**Search among crystals that contain arsenic for a target transverse speed of sound**

Among 13 crystals that contain arsenic, one with a transverse speed of sound of 2.469 km/s is sought. The tolerance is 0.070 km/s. Candidates are calculated one after another with PET-MAD-S 1.6 in UPET.

For each candidate, the volume per atom is already known from previous calculations. The table collects these values.

\begin{tabular}{lr}
\hline
candidate & volume per atom (Å³) \\
\hline
MgGeSbAs (I2\_12\_12\_1) & 27.889 \\
CdSiAs2 (I-42d) & 23.973 \\
WMoAsP3 (Cm) & 15.380 \\
Ga5SbAs4 (Cm) & 23.946 \\
Cd4GeSn3As8 (C2) & 27.585 \\
AlIn2AsP2 (P3m1) & 24.760 \\
In6AsP5 (C222) & 26.155 \\
AlIn3Sb2As2 (R3m) & 30.062 \\
Al8Sb4AsP3 (I-4m2) & 25.068 \\
Al5As2P3 (Imm2) & 21.449 \\
AlB5As2P4 (P3m1) & 13.580 \\
CuGeAsS (R3m) & 20.231 \\
As3Se2S (P-3m1) & 20.502 \\
\hline
\end{tabular}

For crystals that contain arsenic, earlier results link volume per atom and transverse speed of sound. A higher value of one mostly comes with a lower value of the other. The choice of candidates follows this. Al8Sb4AsP3 is calculated first. It gives 3.104 km/s. Too high a value calls for a larger volume per atom. The next candidate is MgGeSbAs, at 27.889 Å³. The result is 2.293 km/s. A linear estimate from the last two results gives a volume per atom of about 27.277 Å³. The closest remaining candidate is Cd4GeSn3As8, with 27.585 Å³. Its result is 2.070 km/s. Contrary to the rule of thumb, Cd4GeSn3As8 moved the result away from the target. Other factors besides the volume per atom play a part. The search goes on from here. As the result falls short of the target, the search moves to a smaller volume per atom. The next candidate, In6AsP5 (26.155 Å³), yields 2.429 km/s. The target of 2.469 km/s is reached within the tolerance. This crystal is the answer, found after four runs.